At what share of S replaced by Te does the maximum zone-centre vibration frequency of PbS (rock salt) reach 107.98 cm⁻¹, to within 2.00 cm⁻¹? We answer this with calculations using PBEsol in CP2K. Runs are available only at 0, 25, 50, 75 and 100 %, and no intermediate settings may be used.

The first run, at 75 %, gives 93.46 cm⁻¹.

The value is below the target. Since one run alone does not show the direction, we try 100 % next and obtain 82.00 cm⁻¹.

Drawing a straight line through the last two results, we expect the target near 43 %. We therefore run at 50 %, the closest setting available, and obtain 108.07 cm⁻¹.

That is close enough to 107.98 cm⁻¹ to meet the tolerance, and the search is therefore finished.